Volume per atom of AlPt3 (Cu3Au type) as a function of biaxial strain in the (110) plane

Calculations with r2SCAN in VASP are used to find the biaxial strain in the (110) plane at which the volume per atom of AlPt3 (Cu3Au type) comes to 14.994 Å³, allowing a deviation of 0.030 Å³. The available settings are restricted to -1.6, -0.8, 0, +0.8 and +1.6 %, and no intermediate values can be computed.

A first calculation at 0 % yields 14.727 Å³. The next run uses +1.6 % and gives 15.012 Å³. This setting was chosen because the value so far was too low, and stretching a crystal usually gives it more volume. This value lies within the tolerance, so no further runs are needed.